**The pressure required for a chosen lattice parameter c in TiPtSe4 (P2/m)**

The problem is to find the pressure at which the lattice parameter c of TiPtSe4 (P2/m) reaches 6.023 Å, within 0.009 Å. Calculations with r2SCAN+D3(BJ) in VASP 6.6.1 are used to answer it. Only the settings 0, 2, 4 and 8 GPa may be used for runs. Intermediate values are not accessible.

A first calculation at 0 GPa gives a value of 6.104 Å.

As the value found so far is too high and pressure usually shortens the lattice parameters, the search continues with 4 GPa. The result at this setting is 6.017 Å.

The result therefore meets the target within the tolerance. In total, two runs were needed.